## Screening of crystals of three elements for a target formation energy

Among 11 crystals of three elements, which one reaches a formation energy of -1.6711 eV/atom within 0.0600 eV/atom? PBE calculations in VASP 6.6.1 test one candidate at a time. For each candidate, the mean atomic mass is already available:

```
candidate,mean atomic mass (u)
Zn3SnTe4 (P4/mmm),103.16
TbFe4P12 (Im-3),44.35
Al2SbAs (Pca2_1),62.66
Zr2CoSi2 (C2/m),59.51
W2TeO9 (Cm),53.27
Pb3SeS2 (Imm2),127.45
Ru6GePb (P-6m2),110.78
Li2Dy3Ni2 (Pbcm),88.40
TaAgS3 (R3c),77.00
ScAlO3 (R3),23.99
W2Si3Ge (Cm),87.43
```

For crystals of three elements, earlier results link a higher mean atomic mass to a higher formation energy in most cases. The choice of the next candidate follows this trend.

First comes Ru6GePb. Its formation energy is 0.4046 eV/atom. This is too high, so the next candidate has a lower mean atomic mass: W2TeO9, at 53.27 u. It gives -1.6904 eV/atom. This crystal meets the target of -1.6711 eV/atom within the tolerance and is the one that was looked for.